# Finding the share of Se replaced by S at which GeSe2 (Ibam) attains a chosen lattice parameter c

Using PBE+D3(BJ) in GPAW, I searched for the share of Se replaced by S at which the calculated lattice parameter c of GeSe2 (Ibam) equals 5.9337 Å to within 0.0100 Å. Calculations can be carried out only at the following settings: 0, 25, 75 and 100 %.

The initial calculation at 0 % resulted in 6.1276 Å.

Starting from an extreme setting gave a value that was too high. With every remaining setting on one side, 75 % was tried next, and the result was 5.9359 Å.

The result agrees with the target within the tolerance, and the search was complete after two runs.